Finding a wanted minimum direct gap within crystals of four elements

The aim was to find which of 14 crystals of four elements had a minimum direct gap of 1.9 eV, within 0.2 eV. The minimum direct gap was calculated for one candidate at a time with r2SCAN+D3(BJ) in the unnamed code. Before these calculations, the structures were relaxed with PBE+D3(BJ). For all candidates, the mean atomic mass was known beforehand:

```json
[
  {"candidate": "CaMg2HgO4", "structure": "R3m", "mean atomic mass (u)": 44.2},
  {"candidate": "Ga3InSe2S2", "structure": "P3m1", "mean atomic mass (u)": 68.3},
  {"candidate": "LiSiH3O3", "structure": "Pna2_1", "mean atomic mass (u)": 10.8},
  {"candidate": "In6TeSe2S3", "structure": "Cm", "mean atomic mass (u)": 89.2},
  {"candidate": "ZrHfSn2S8", "structure": "Pm", "mean atomic mass (u)": 63.6},
  {"candidate": "LiGeH3O3", "structure": "Pna2_1", "mean atomic mass (u)": 16.3},
  {"candidate": "SrHgPBr", "structure": "Pmm2", "mean atomic mass (u)": 99.8},
  {"candidate": "LiH3CO3", "structure": "Pna2_1", "mean atomic mass (u)": 8.7},
  {"candidate": "Ti2Cd2P3Cl3", "structure": "C2/m", "mean atomic mass (u)": 52.0},
  {"candidate": "WMoSe2S2", "structure": "Cm", "mean atomic mass (u)": 83.6},
  {"candidate": "Zr2Cd2P3Cl3", "structure": "C2/m", "mean atomic mass (u)": 60.7},
  {"candidate": "BiSb3Te3Se3", "structure": "Pm", "mean atomic mass (u)": 119.4},
  {"candidate": "WMoSe2S2", "structure": "Pm", "mean atomic mass (u)": 83.6},
  {"candidate": "Ga2In2TeSe3", "structure": "R3m", "mean atomic mass (u)": 91.7}
]
```

The search drew on earlier results for crystals of four elements, in which a higher mean atomic mass mostly coincided with a smaller minimum direct gap.

The first candidate was Ga3InSe2S2, with a calculated minimum direct gap of 1.4 eV.

Too low. A lower mean atomic mass was sought, and Zr2Cd2P3Cl3, at 60.7 u, gave 1.0 eV.

The rule of thumb failed for Zr2Cd2P3Cl3, whose result lay further from the target. The mean atomic mass was therefore not the whole story, and the search proceeded. Since the value fell short of the target, Ti2Cd2P3Cl3 was chosen for its lower mean atomic mass of 52.0 u. Its result was 0.8 eV.

Against expectation, Ti2Cd2P3Cl3 moved the result away from the target, showing that the mean atomic mass did not account for everything. The search continued. Since the value fell short of the target, LiGeH3O3 was chosen for its lower mean atomic mass of 16.3 u. Its result was 4.4 eV.

A linear estimate from the last two results placed the target near a mean atomic mass of 41.1 u. The closest candidate left was CaMg2HgO4, at 44.2 u, which gave 1.8 eV.

This was the crystal sought, and the search for 1.9 eV ended after five runs.